Target for this search: an ionisation energy of 5.25 eV, within 0.07 eV, among 9 films that contain sulfur. Candidates are calculated in turn with PBEsol in Quantum ESPRESSO. Listed here is mean nearest-neighbour distance for the candidates, as found in earlier calculations.

\begin{tabular}{lrrr}
\hline
candidate & crystal structure & film & mean nearest-neighbour distance (Å) \\
\hline
ZnCd4Se2S3(100) & Imm2 & 6.2 Å & 2.431 \\
MgHg2Te2S(100) & Imm2 & 8.9 Å & 2.615 \\
Zn3Se2S(100) & Cmc2\_1 & 5.9 Å & 2.345 \\
Pb3SeS2(110) & I4/mmm & 6.0 Å & 2.698 \\
NaS(10-10) & P-62m & 17.6 Å & 2.465 \\
PbS(001) & rock salt & 14.7 Å & 2.826 \\
CdHgS2(11-20) & P3m1 & 8.3 Å & 2.476 \\
Zn3Hg2SeS4(11-20) & R3m & 7.9 Å & 2.328 \\
Cd2SeS(11-20) & P3m1 & 8.4 Å & 2.508 \\
\hline
\end{tabular}

Guiding the choice is a rule from earlier results for films that contain sulfur: as mean nearest-neighbour distance rises, ionisation energy mostly falls.

For the first candidate, CdHgS2(11-20), the ionisation energy comes out at 5.89 eV.

Too high. Next is Cd2SeS(11-20), whose mean nearest-neighbour distance of 2.508 Å is larger, with a result of 5.97 eV.

Against the rule of thumb, Cd2SeS(11-20) lands further from the target, which shows that mean nearest-neighbour distance alone does not decide. The search continues. Since the result is too high, MgHg2Te2S(100) is chosen next for its larger mean nearest-neighbour distance of 2.615 Å, and it gives 5.28 eV.

The search is complete after three runs, since this crystal meets the target.